The task was to find the strain along [010] under uniaxial stress that brought the density of TaW (Cmmm) to 17.644 g/cm³, within 0.010 g/cm³. Calculations were done with PBE in VASP 6.6.1. The available runs covered 0, +1, +2 and +3 % and no other settings.

Starting at 0 %, we obtained 17.770 g/cm³. So far the value had been too high. As stretching a crystal usually lowers its density, the search continued at +1 %, where the result was 17.709 g/cm³. Following a straight line through the previous two runs to about +2.1 %, we ran at the nearest setting, +2 %, and obtained 17.642 g/cm³. This was within the tolerance, and the search ended after three runs.

For reference, the table gives every run in the order it was made.

```
strain (%),density (g/cm³)
0,17.770
1,17.709
2,17.642
```